Among 11 crystals that contain fluorine, we searched for one with a minimum direct gap of 1.3 eV, within 0.3 eV, calculating the minimum direct gap with r2SCAN in GPAW for one candidate at a time. All calculations used structures previously relaxed with PBEsol.

The previously known mean atomic mass of the candidates is tabulated below.

```
candidate                  mean atomic mass (u)
LaH2F (P6/mmm)                               40
KSnF3 (cubic perovskite)                     43
SrPbF4 (R-3m)                                62
CsSnF3 (cubic perovskite)                    62
BaAgTeF (P4/nmm)                             98
CsYF4 (R-3m)                                 50
CsKHfF6 (P3m1)                               52
BaAuTeF (P4/nmm)                            120
KNa2BiF6 (Fm-3m)                             41
SnF2 (P2_12_12_1)                            52
K2GeF6 (P-3m1)                               29
```

The selection relied on a trend observed earlier for crystals that contain fluorine: where the mean atomic mass was higher, the minimum direct gap was mostly smaller.

The search started with SrPbF4 and obtained 5.4 eV. To lower the result, we selected BaAgTeF, whose mean atomic mass of 98 u was higher, and obtained 2.2 eV. As the result was too high, BaAuTeF followed, with a higher mean atomic mass of 120 u. It gave 0.9 eV. The search terminated after three runs without identifying the wanted crystal. Its mean atomic mass was constrained by the results and the guiding rule to lie between 98 u and 120 u, yet the untried candidates all lay outside this range. The result closest to it was 0.9 eV, obtained for BaAuTeF.